What we set out to find was the biaxial strain in the (0001) plane that brought the density of W2Si (P-31m) to 12.20 g/cm³ within 0.02 g/cm³, using r2SCAN calculations in VASP 6.6.1. Only the settings -2, -1, 0, +1 and +2 % are admissible for the calculations.

We opened with a run at 0 %. It returned 12.38 g/cm³. Since stretching a crystal usually lowers its density, and our value was too high, we went to +1 % next. It came out at 12.28 g/cm³.

Going by a straight line through the two latest results, the target sat at roughly +1.8 %. The closest setting on offer was +2 %, which came out at 12.19 g/cm³. This was close enough to 12.20 g/cm³, so no further runs were needed.